## Crystals of space group C2/m: screening by density

Which of 11 crystals of space group C2/m has a density of 7.3 g/cm³, within 0.2 g/cm³? The density is calculated with CHGNet 0.3.0 in the chgnet package, one candidate at a time.

Candidates listed with their known mean atomic mass:

\begin{tabular}{lr}
\hline
candidate & mean atomic mass (u) \\
\hline
In2Ni3Bi2 & 117.67 \\
FeCo3Si2 & 48.14 \\
Zn13Fe & 64.70 \\
HfSi3O8 & 32.56 \\
SiGe3O8 & 31.16 \\
TaV3O8 & 38.48 \\
TiO & 31.93 \\
PtIr & 193.65 \\
ZrSi3O8 & 25.29 \\
Ti3WO8 & 37.95 \\
Rh3Te4 & 117.02 \\
\hline
\end{tabular}

Among crystals of space group C2/m, a higher mean atomic mass has mostly gone with a higher density in earlier results. The choice of the next candidate relies on this, within crystals of space group C2/m only.

First candidate: ZrSi3O8, giving 4.6 g/cm³. Below target, so a higher mean atomic mass is needed. FeCo3Si2, at 48.14 u, gives 7.3 g/cm³. The value lies within the tolerance, so this crystal is the answer to the search.